This search looked for the share of O replaced by N that brought the lattice parameter c of Ti2O (CdI2 type) to 4.803 Å, with a tolerance of 0.002 Å, using r2SCAN in the unnamed code. Calculations could be carried out only at 0, 5.56, 11.11 and 25 %.

At 25 %, the first run gave 4.775 Å. The first run sat at one end of the range of settings and fell short of the target. With settings left on one side only, 5.56 % was chosen next. It gave 4.804 Å. This met the tolerance, and no further runs were needed. In total, two runs were made. Between the runs made, the value of exactly 4.803 Å corresponded to about 6.23 %.